Locating a crystal with a given work function among films with (100) faces

Among 15 films with (100) faces, we look for one with a work function of 4.03 eV, within 0.08 eV. Each candidate is calculated in turn, using PBEsol in GPAW. For reference, the table below lists the mean nearest-neighbour distance of every candidate, taken from earlier calculations.

| candidate | crystal structure | film | mean nearest-neighbour distance (Å) |
|---|---|---|---|
| Ga13W6Si2(100) | – | 14 Å, Si at the surface | 2.5990 |
| VMnO4(100) | Cmmm | 9.4 Å | 1.8355 |
| LaRhSi3(100) | I4mm | 6.4 Å | 2.5171 |
| HfTiSi3Ge(100) | C2 | 8.6 Å | 2.5390 |
| VO2(100) | P4_2/mnm | 6.8 Å | 1.8288 |
| Al2CuAu(100) | P2_1/m | 12.4 Å | 2.5015 |
| Pt2SiGe(100) | Pmn2_1 | 3.6 Å | 2.4443 |
| CoNiSiGe(100) | P2_1 | 4.5 Å | 2.3292 |
| W2Mo5(100) | C2/m | 14.0 Å | 2.6085 |
| LaAl3Au(100) | I4mm | 8.7 Å | 2.6939 |
| Al6Ag(100) | C2/m | 4.3 Å | 2.7201 |
| Y3Au2(100) | P4/mbm | 8.0 Å | 2.9053 |
| TiTa(100) | Cmmm | 6.5 Å | 2.7268 |
| TiNiSi2(100) | Pmn2_1 | 5.7 Å | 2.3966 |
| LaRu2Si2(100) | I4/mmm | 4.2 Å | 2.4609 |

For films with (100) faces, previous results suggest that the work function is mostly smaller where the mean nearest-neighbour distance is larger. The choice is guided by this.

The first candidate is VMnO4(100), with a work function of 6.35 eV. That is too high, so next we take a crystal with a larger mean nearest-neighbour distance: TiTa(100), whose mean nearest-neighbour distance is 2.7268 Å. It gives 3.59 eV. A linear estimate based on the last two results suggests a mean nearest-neighbour distance of about 2.5847 Å. We therefore calculate Ga13W6Si2(100), whose mean nearest-neighbour distance of 2.5990 Å is the nearest remaining, and find 4.66 eV. From a straight line through the last two results, the target should lie at a mean nearest-neighbour distance of about 2.6742 Å. Among the remaining crystals, LaAl3Au(100) is closest with 2.6939 Å. Its result is 4.08 eV. That matches 4.03 eV within the tolerance, so this crystal is the one sought, found after four runs.